To find which of 15 crystals of three elements has a maximum zone-centre phonon frequency without LO shift of 146.4 cm⁻¹, within 20.0 cm⁻¹, we run SevenNet-0 calculations in SevenNet 0.13.0 on one candidate at a time. From earlier calculations we already know the volume per atom for each candidate:

```
candidate     structure  volume per atom (Å³)
Au2O3F             R-3m                  15.5
Al2CO             P-6m2                  10.7
Nb3VO8             Cmmm                  12.1
PtIrSi2          P2_1/m                  15.0
NaAg4P2            R-3m                  19.4
Mg3CdO4            P2/m                  10.8
NbBiO4            P-4m2                  12.8
AlInAu     half-Heusler                  21.8
BeNiO2             P3m1                   9.2
NiRuSi2          Pmn2_1                  13.0
FeNi6Pt          P4/mmm                  11.5
ScFeO3              R3c                  11.3
Si2GeN4            Imma                   9.0
LaAlO3           I4/mcm                  11.1
Al2RhIr          P4/mmm                  13.7
```

Among crystals of three elements, a larger volume per atom mostly goes with a lower maximum zone-centre phonon frequency without LO shift, according to earlier results. This helps us choose. First comes NiRuSi2: 366.8 cm⁻¹. Since the value is too high, the next candidate has a larger volume per atom: Au2O3F with 15.5 Å³, giving 521.4 cm⁻¹. This is a step in the wrong direction: Au2O3F breaks the rule of thumb. More than volume per atom matters here, and we keep looking. To come down, we choose AlInAu, whose volume per atom is larger, at 21.8 Å³. Its result is 158.6 cm⁻¹. This crystal meets the target within the tolerance, and the search ends after three runs.